This search asks which strain along [111] under uniaxial stress gives Si4Ge3C (P-43m) a volume per atom of 18.840 Å³, to within 0.020 Å³. Each step is a PBE calculation in GPAW. Each candidate setting must come from this list: 0, +1, +2 and +3 %.

The first run, at 0 %, gives 18.597 Å³. The current value is too low. It is known that stretching a crystal usually gives it more volume, so the search shifts to +1 % and finds 18.719 Å³. A linear estimate places the target around +2.0 %. We take the nearest setting, +2 %, and obtain 18.843 Å³. This one is within the tolerance, and the search finishes.